Calculations with r2SCAN+D3(BJ) in GPAW 26.7.0, performed for one candidate at a time, were used to find which of 9 crystals of space group P3m1 that contain sulfur has a minimum direct gap of 0.92 eV, within 0.05 eV. For each candidate, the table below lists the formation energy from earlier calculations.

```
candidate,formation energy (eV/atom)
In4TeSe2S,-0.614
WSeS,-0.811
Ga8Te4Se3S,-0.533
ZrHfS4,-1.894
WMoSe3S,-0.767
GaIn3Se3S,-0.681
Zn2CdS3,-0.947
WMoSe2S2,-0.866
Ga3InS4,-0.796
```

Guided by earlier results for crystals of space group P3m1 that contain sulfur, candidates were chosen on the basis that a higher formation energy mostly goes with a smaller minimum direct gap among them. The first candidate, WSeS, gives a minimum direct gap of 1.20 eV. With the value above the target, we turned to In4TeSe2S, whose formation energy is higher at -0.614 eV/atom, giving 0.65 eV. Following the linear estimate of about -0.711 eV/atom for the formation energy, the next candidate was GaIn3Se3S (-0.681 eV/atom), which yields 0.93 eV. The search among crystals stopped here, with the sought crystal identified after three runs.